Finding a target band gap among crystals of space group R3

Finding which of the 12 crystals of space group R3 has a band gap of 1.56 eV, within 0.10 eV, meant calculating the candidates one after the other, which I did with LDA in CP2K. I should add that the structures used here had already been relaxed with PBEsol. I started from the known mean atomic mass of each candidate, listed in the table below.

```
candidate   mean atomic mass (u)
Ga3InO6                     42.0
MgCdSn2O6                   47.0
MgCdGeSnO6                  42.4
TiAlBi2O6                   58.9
MgZnGeSnO6                  37.7
YScBi2O6                    64.8
ZrTiMn2O6                   34.5
YScIn2O6                    45.9
MgHgGeSnO6                  51.2
Sc2GaInO6                   37.0
ScAl2InO6                   31.0
Al3GaO6                     24.7
```

The choice was guided by earlier results for crystals of space group R3, where those with a higher mean atomic mass mostly have a smaller band gap.

The first candidate was MgHgGeSnO6, with a band gap of 1.17 eV. Being too low, the result pointed to a crystal with a lower mean atomic mass. That was MgCdSn2O6, at 47.0 u, with a result of 1.55 eV. That makes this crystal the one being looked for, and the search stops here.